## How to find the share of W replaced by Nb that gives W3O8 (Cmmm) a wanted volume per atom

Here we search for the share of W replaced by Nb that gives W3O8 (Cmmm) a volume per atom of 11.7 Å³, with a tolerance of 0.1 Å³, by running PBE calculations in VASP. Runs are available at 0, 33.3, 66.7 and 100 % and at no other settings.

Starting at 66.7 %, the calculation returns 12.1 Å³. Since the value is too high and one run gives no direction, we probe at 33.3 %. This gives 11.9 Å³. The last step went the right way but not far enough, so we go further, to 0 %. This gives 11.7 Å³. That is within the tolerance, and no further runs are needed.

The runs described so far are summarised below, in the order in which they were done.

| share replaced (%) | volume per atom (Å³) |
|---|---|
| 66.7 | 12.1 |
| 33.3 | 11.9 |
| 0 | 11.7 |